Aim: find among 11 sheets that contain bismuth one whose ionisation energy is 5.1 eV, within 0.1 eV. Candidates are run one by one with PBE+D3(BJ) in Quantum ESPRESSO.

From earlier work, the mean nearest-neighbour distance of each candidate is as follows.

| candidate | form | mean nearest-neighbour distance (Å) |
|---|---|---|
| Bi2S3 | single layer | 2.776 |
| BiSbTeSe2 | 2 layers | 2.903 |
| Bi3SbTe6 | 2 layers | 3.059 |
| BiClO | single layer | 2.572 |
| Bi2Te3 | 3 layers | 3.098 |
| Bi4TeSe5 | single layer | 2.913 |
| BiSb3Te6 | 2 layers | 3.024 |
| Bi2TeSe2 | turned 180°, Se over Se | 2.941 |
| Bi2Te2Se | turned 180°, Te over Te | 3.049 |
| BiSbS2I2 | 2 layers | 2.760 |
| Bi2Se3 | 3 layers | 2.902 |

The choice is steered by earlier results for sheets that contain bismuth, in which mean nearest-neighbour distance and ionisation energy mostly move in opposite directions, a larger mean nearest-neighbour distance going with a lower ionisation energy.

Starting with Bi2TeSe2: 5.6 eV. Since that is too high, Bi2Te2Se is run next for its larger mean nearest-neighbour distance (3.049 Å). It gives 5.2 eV. This is the crystal we were looking for, so the search stops here.